## Selection of a crystal with a prescribed minimum optical phonon frequency from crystals of space group Pa-3

Out of 10 crystals of space group Pa-3, the search looks for one with a minimum optical phonon frequency of 44 cm⁻¹ ± 4 cm⁻¹. Each candidate is calculated in turn with PET-OMat-S in UPET.

The table below lists, for each candidate, the bulk modulus obtained in earlier calculations.

| candidate | bulk modulus (GPa) |
|---|---|
| PtAs2 | 139.46 |
| SnO2 | 187.89 |
| RuS2 | 163.48 |
| GaAs | 56.15 |
| GeO2 | 231.05 |
| RuTe2 | 112.55 |
| RuSe2 | 139.76 |
| AlAs | 64.08 |
| NiAs2 | 117.31 |
| AlSb | 45.49 |

Among crystals of space group Pa-3, a higher bulk modulus has mostly gone with a higher minimum optical phonon frequency in earlier results, and the search uses this as a guide.

Calculated first, RuS2 has a minimum optical phonon frequency of 154 cm⁻¹.

To bring the result down, a crystal with a lower bulk modulus is chosen, namely AlSb at 45.49 GPa, and it yields 43 cm⁻¹.

With this result the target of 44 cm⁻¹ is met within the tolerance, and this crystal is therefore the answer.